Calculations with MACE-MPA-0 in MACE are made one candidate at a time to find which of 10 gallium-doped crystals that contain silicon has a change in volume per atom of 0.839 %, within 0.070 %. For each candidate, the distance to the site's neighbours from previous calculations is given in the table below.

```
candidate  crystal structure                      defect  mean distance to neighbours (Å)
Si4GeSnN8                 Pm  Ga-doped, cell of 28 atoms                            1.877
MoSiC                   I4mm  Ga-doped, cell of 27 atoms                            2.488
NaAlSi                P4/nmm  Ga-doped, cell of 24 atoms                            2.667
Si3N4                   P31c  Ga-doped, cell of 28 atoms                            1.886
Ti2Si3Ge                  P2  Ga-doped, cell of 36 atoms                            2.715
SiGe4Sn                 P3m1  Ga-doped, cell of 24 atoms                            2.489
TiSiO4                  P321  Ga-doped, cell of 36 atoms                            1.834
CoSi               CsCl type  Ga-doped, cell of 32 atoms                            2.455
Si4SnC5                 P3m1  Ga-doped, cell of 30 atoms                            2.064
Cr3Si                  Pm-3n  Ga-doped, cell of 32 atoms                            2.539
```

Earlier results for gallium-doped crystals that contain silicon show that a larger distance to the site's neighbours mostly comes with a smaller change in volume per atom. This trend guides the choice of candidates.

The search starts with Ga-doped Si4GeSnN8, which gives 1.991 %.

With the result too high, the search turns to a larger distance to the site's neighbours. Ga-doped Si4SnC5, with 2.064 Å, gives 1.090 %.

This is above the target, so the next candidate has a larger distance to the site's neighbours: Ga-doped CoSi, with a distance to the site's neighbours of 2.455 Å. It gives 0.838 %.

Ga-doped CoSi meets the target with 0.838 %, after three runs.